Locating a crystal of required effective hole mass among crystals that contain tantalum

The task is to find, among 11 crystals that contain tantalum, one with an effective hole mass of 0.957 mₑ ± 0.050 mₑ. The candidates are calculated one after another with LDA in FLEUR. Structural relaxation preceded the calculations and was done with PBEsol. The table below gives the band gap of every candidate, taken from earlier calculations.

| candidate | band gap (eV) |
|---|---|
| TaFeSb (half-Heusler) | 0.83 |
| LuTaO4 (P-4m2) | 1.96 |
| Ba2TaGaO6 (P4/mmm) | 1.13 |
| Li2TaSbO6 (R-3) | 3.02 |
| LuTaO4 (I-4m2) | 2.53 |
| YTaO4 (Cmmm) | 2.66 |
| ScTaO4 (I-4m2) | 2.65 |
| ScTaO4 (Cmmm) | 2.52 |
| TaSbN2O (Fmmm) | 0.30 |
| YTaO4 (P-4m2) | 2.30 |
| TaAgO3 (cubic perovskite) | 1.52 |

For crystals that contain tantalum, earlier results indicate that a larger band gap mostly goes with a larger effective hole mass. The search uses this relation.

For YTaO4 (P-4m2), chosen first, the result is 1.326 mₑ. The last value is too high. Choosing a smaller band gap leads to LuTaO4 (P-4m2), with a band gap of 1.96 eV, which gives 1.424 mₑ. The result for LuTaO4 (P-4m2) does not follow the rule of thumb, since it is further from the target. The band gap is only part of the picture, and the search goes on. A candidate with a smaller band gap should bring the value down. The next one is TaAgO3, whose band gap is 1.52 eV, and it gives 1.612 mₑ. Against the rule of thumb, TaAgO3 lies further from the target than the previous candidate. Factors other than the band gap also play a part. The search continues. Since the value exceeds the target, we turn to a crystal with a smaller band gap, TaFeSb (0.83 eV). Its result is 0.924 mₑ. The search ends here after four runs: this crystal meets the target.